# Control of the strain along [001] under uniaxial stress to set the density of Na2Bi2SeS3 (Imm2)

The target is a density of 5.32 g/cm³ ± 0.01 g/cm³ for Na2Bi2SeS3 (Imm2). The strain along [001] under uniaxial stress is varied and each setting is evaluated with PBE in VASP. Calculations are available only at the following settings: -1.6, -0.8, 0, +0.8 and +1.6 %.

An initial run at 0 % gives 5.35 g/cm³. The current value is too high. Since stretching a crystal usually lowers its density, the next run uses +0.8 % and gives 5.32 g/cm³. This agrees with the target within the tolerance. The search ends after two runs.